### Finding the biaxial strain in the (0001) plane that gives MgZnO2 (R-3m) the wanted density

For MgZnO2 (R-3m), we search for the biaxial strain in the (0001) plane that gives a density of 5.36 g/cm³ within 0.01 g/cm³, calculating each setting with revPBE+D3(BJ) in VASP 6.6.1. Keep in mind that calculations are available only at -1, 0, +1 and +2 %, so the answer has to be one of these settings.

The calculation at 0 % comes out at 5.29 g/cm³. So far the result is too low. Recall that stretching a crystal usually lowers its density. Following that, we try -1 % next and obtain 5.36 g/cm³. With 5.36 g/cm³ at -1 %, we are within the tolerance, so the search ends here.